Calculations with MS2, performed in VASP 6.6.1 for one candidate at a time, are used to find which of 11 crystals that contain silicon has an effective hole mass of 1.519 mₑ to within 0.050 mₑ. The geometries were taken from an earlier relaxation with r2SCAN.

Values of the minimum direct gap from earlier calculations are listed below for all candidates.

```
candidate   structure  minimum direct gap (eV)
Zn2SiGeAs4         Pc                      1.1
Sr2Si            Pnma                      0.6
Zn2SiGeP4          Pc                      1.7
Si3Ge3N8         P31c                      4.0
Si5GeN8            Pm                      4.7
Cu4SiGeS6          P1                      0.7
ZrSiO4       P2_12_12                      3.5
Hf3Si3N8         P31c                      2.7
Zr3Si3N8         P31c                      2.5
Lu2Si2O7        Fd-3m                      5.6
Zr2SiGeO8         I-4                      4.6
```

Since earlier results for crystals that contain silicon show a larger effective hole mass mostly where the minimum direct gap is larger, the candidates are chosen with this in view.

Starting with Sr2Si, one obtains an effective hole mass of 0.387 mₑ.

Since the result is too low, the search moves to a larger minimum direct gap. The candidate Zr2SiGeO8, whose minimum direct gap is 4.6 eV, gives 1.533 mₑ.

This result matches the target within the tolerance, so the crystal is the one being looked for. The search required two runs.